This search determines the thickness of a hydrogen-capped film with (10-10) faces that brings the electron affinity of SiC (wurtzite) to 1.393 eV (tolerance 0.030 eV). Each run is an r2SCAN calculation in VASP 6.6.1. Lattice parameters and atomic positions were fixed at the values from a PBE relaxation. Runs are available only at 5.4, 8, 10.7 and 13.4 Å.

The search starts at 10.7 Å, where the value is 1.983 eV. The result is above the target. To learn the direction, a run at 13.4 Å follows, which gives 2.099 eV. Since the value moved away from the target, 8 Å on the other side comes next and yields 1.782 eV. The last step went the right way but not far enough, so the next run is at 5.4 Å. It gives 1.402 eV. This meets the target of 1.393 eV within the allowed deviation. No further runs are needed.